Search over the biaxial strain in the (001) plane for a target density in Zn4Cu4AsP3 (P-43m)

The target is a density of 6.06 g/cm³ ± 0.01 g/cm³ for Zn4Cu4AsP3 (P-43m). The biaxial strain in the (001) plane is varied and each setting is evaluated with PBE in the unnamed code. Calculations are available only at the following settings: -3, -1.5, 0, +1.5 and +3 %.

The first run, at 0 %, gives 5.99 g/cm³.

The current value is too low. Since stretching a crystal usually lowers its density, the next run uses -1.5 % and gives 6.06 g/cm³.

The target of 6.06 g/cm³ is thus reached within tolerance after two runs.